# Search over strain along [100] under uniaxial stress for the minimum direct gap of ScPO4 (I4_1/amd)

Target for ScPO4 (I4_1/amd): minimum direct gap of 4.917 eV, tolerance 0.005 eV. The setting varied is strain along [100] under uniaxial stress. Calculations use PBEsol in VASP. The available settings are 0, +0.8, +1.6 and +2.4 %, and no others can be run.

At 0 % the result is 4.952 eV. Too high on the first run, which already used an extreme setting. The search can only continue on the opposite side. +1.6 % gives 4.880 eV. A straight line through the last two runs reaches the target near +0.78 %. Nearest available setting +0.8 % gives 4.914 eV. This result is close enough to 4.917 eV, and the search ends.